## Finding the biaxial strain in the (001) plane that gives Nb (bcc) a target mean nearest-neighbour distance

The target is a mean nearest-neighbour distance of 2.853 Å for Nb (bcc), with a tolerance of 0.001 Å. We vary the biaxial strain in the (001) plane and compute each setting with PBEsol in Quantum ESPRESSO. The setup permits runs at -1, 0, +1 and +2 %. No intermediate or further settings enter the calculation.

At 0 %, the first calculation yields 2.836 Å. The current value is too low. Since stretching a crystal usually moves its atoms apart, the search moves to +1 %, which gives 2.845 Å. A linear estimate from the last two runs places the target near +1.9 %. We run at +2 %, the closest setting available, and obtain 2.853 Å. With this result inside the tolerance around the target of 2.853 Å, the search concludes after three runs.